# Finding a crystal with a set volume per atom among crystals that contain aluminium

Out of 8 crystals that contain aluminium, we wanted the one whose volume per atom is 18.37 Å³, give or take 0.60 Å³. Each candidate was calculated in turn with PET-MAD-S 1.6, using UPET.

The mean atomic mass of every candidate was known beforehand. Here it is:

```
candidate   structure  mean atomic mass (u)
VAlGe2            R3m                 55.80
Al3GaP4            Pm                 34.32
AlCdAgTe3          Cm                105.01
GaAlN2         Pca2_1                 31.18
AlGaIn2Se4      I-42m                 80.28
YAl3N4          Pm-3m                 28.23
AlIn2SbN2        P3m1                 67.73
Al2BP3          I-4m2                 26.28
```

For crystals that contain aluminium, earlier results suggest a trend: the mean atomic mass and the volume per atom tend to rise together, so those with a higher mean atomic mass mostly have a larger volume per atom. This guides which one to pick.

Starting with YAl3N4, the calculated volume per atom is 10.33 Å³. The value is too low. Going to a higher mean atomic mass leads to VAlGe2 at 55.80 u, which gives 18.78 Å³. This is close enough to the target of 18.37 Å³, so the search ends here, after two runs.